We have 11 crystals of space group P2_1/c that contain oxygen, and we want the one whose band gap comes to 1.426 eV, give or take 0.200 eV. Each candidate gets its own PBEsol calculation in Quantum ESPRESSO. Earlier calculations give us the formation energy of every candidate, as listed here:

```
candidate	formation energy (eV/atom)
TiSiO4	-2.905
NaLa2TaO6	-3.147
CaSc2ZrO6	-3.326
NaBO2	-2.270
AgBO2	-1.471
KAgO2	-0.641
LiLa2TaO6	-3.207
CuBO2	-1.557
TiNbO4	-2.881
La2MgZrO6	-3.403
TaNbO4	-2.649
```

Among crystals of space group P2_1/c that contain oxygen, earlier results show that a higher formation energy mostly comes with a smaller band gap. This guides which candidate we try next.

1. First up is AgBO2, with a band gap of 1.043 eV.
2. As the result falls short of the target, CuBO2, with a lower formation energy of -1.557 eV/atom, is calculated next and gives 1.578 eV.

This is the one, so we stop the search here.